The question is at which biaxial strain in the (0001) plane the Fermi velocity of TiS2 (CdI2 type) comes to 3.708 ×10⁵ m/s, within 0.060 ×10⁵ m/s. It is settled by PBE+D3(BJ) calculations run in GPAW 26.7.0. Runs are possible only at -3, -1.5, 0 and +1.5 %.

Run one is at 0 % and gives 3.329 ×10⁵ m/s. The result lies below the target, so a second run at +1.5 % is needed to find the direction. It gives 2.987 ×10⁵ m/s. The last two runs give a linear estimate of about -1.7 %. Nearest available: -1.5 %, with 3.711 ×10⁵ m/s. Target reached within the tolerance after three runs, so no further runs are needed.